Locating a crystal of required band gap among crystals of space group R3m

Problem: from 14 crystals of space group R3m, find a crystal with a band gap of 2.10 eV (tolerance 0.08 eV). The band gap is computed with PBEsol in SIESTA for one candidate at a time.

The formation energy of each candidate is known from earlier calculations and is listed below.

\begin{tabular}{lr}
\hline
candidate & formation energy (eV/atom) \\
\hline
Zn5Se2S3 & -0.767 \\
ZrSiC2 & 0.004 \\
NaBiTeSe & -0.660 \\
ZrNbCN & -1.357 \\
SrCaNCl & -1.795 \\
LaTlAsCl & -1.313 \\
Mg3HgTe4 & -0.644 \\
Mg2Ag2CO & -0.183 \\
Zn4CdTe5 & -0.247 \\
ScCdPS & -0.887 \\
ScGaO3 & -2.590 \\
ScNbCo2Bi2 & -0.261 \\
AlIn3As2P2 & -0.247 \\
MnZnTe2 & -0.046 \\
\hline
\end{tabular}

For crystals of space group R3m, earlier results suggest that a higher formation energy usually comes with a smaller band gap, so the choice follows that trend.

We start with Zn5Se2S3, which gives 1.56 eV. The value is too low. Moving to a lower formation energy, we calculate LaTlAsCl, whose formation energy is -1.313 eV/atom, and obtain 1.68 eV. This is too low, so a crystal with a lower formation energy is taken next: SrCaNCl, with -1.795 eV/atom. It gives 2.12 eV. This matches the target of 2.10 eV within the tolerance. The crystal sought has been found.